The aim was to find, among 9 crystals of space group Amm2, a crystal whose density of states near the Fermi level is 0.36 states/eV per atom to within 0.02 states/eV per atom. Each candidate was calculated separately using optB86b-vdW in VASP 6.6.1. Structural relaxation was carried out separately, with PBEsol, prior to these calculations. The mean atomic mass of each candidate is already known and is listed below.

| candidate | mean atomic mass (u) |
|---|---|
| FeCoB2 | 34 |
| Mn3W3B4 | 76 |
| Ga3Au | 102 |
| W3Mo2N5 | 81 |
| Ta2NbP3 | 91 |
| TaWSi3Ge | 87 |
| TiNbPb2O6 | 65 |
| ZrTiCu2 | 67 |
| Al3Cd5 | 80 |

For crystals of space group Amm2, previous results indicate that the mean atomic mass and the density of states near the Fermi level tend to move in opposite directions: where the mean atomic mass is higher, the density of states near the Fermi level is mostly lower. This informs the order of candidates.

The calculation for Ta2NbP3, the first candidate, gives 0.16 states/eV per atom.

Too low, so Al3Cd5 was next, as its mean atomic mass of 80 u is lower. The result was 0.37 states/eV per atom.

With this result, the crystal sought has been found, after two runs.